The aim was a lattice parameter c of 11.7461 Å for LaYIn2O6 (P3m1), within 0.0200 Å, by adjusting the pressure. All runs were r2SCAN calculations in VASP 6.6.1. I should mention that I'm limited to 0, 3, 6 and 9 GPa, and runs at any other setting aren't possible.

To begin with I did a run at 3 GPa and got 11.5928 Å. So far the value had come out too low. As pressure usually shortens the lattice parameters, the sensible next step was 0 GPa, and that run gave 11.7333 Å. That falls within the tolerance, so no further runs were needed.